For WSiGe2O8 (Immm), the question was at which biaxial strain in the (001) plane its mean nearest-neighbour distance would equal 1.8637 Å, within 0.0020 Å. It was answered with PBE calculations run in VASP. The calculations could be set up only at the following settings: -2.4, -1.2, 0, +1.2 and +2.4 %.

At 0 %, the first result was 1.8756 Å. The last value was too high. The next setting, -1.2 %, was taken from the side indicated by the fact that stretching a crystal usually moves its atoms apart, and the run gave 1.8638 Å. That value was close enough to 1.8637 Å, and the search stopped there, having taken two runs.